The task is to find the biaxial strain in the (100) plane that brings the minimum direct gap of Si5GeN8 (I-4) to 5.29 eV, within 0.03 eV. Each run is a calculation with HSE06@PBE in GPAW 26.7.0. All crystal structures had been optimized with r2SCAN before the calculations. The calculations are limited to the settings 0, +1.5, +3 and +4.5 %.

We begin at 0 %. The result is 5.41 eV. The first setting lies at the end of the range. Its value is too high. So the search continues on the one side that is left, with +1.5 %. This gives 5.28 eV. The value matches the target within the tolerance. The search is complete after two runs. A finer estimate by interpolation puts exactly 5.29 eV at about +1.38 %.